This problem asks for the strain along [1-100] under uniaxial stress that brings the volume per atom of Ti (hcp) to 17.574 Å³, within 0.005 Å³. Each run is an MEAM calculation in LAMMPS 22 Jul 2025. The settings for which runs can be made are limited to -1.5, -1, -0.5 and 0 %. Values between or beyond these cannot be calculated.

The initial calculation at 0 % yields 17.608 Å³. The result so far is too high, and since stretching a crystal usually gives it more volume, the setting −0.5 % is the appropriate next step. It gives 17.575 Å³. This result is acceptable within the tolerance, which ends the search.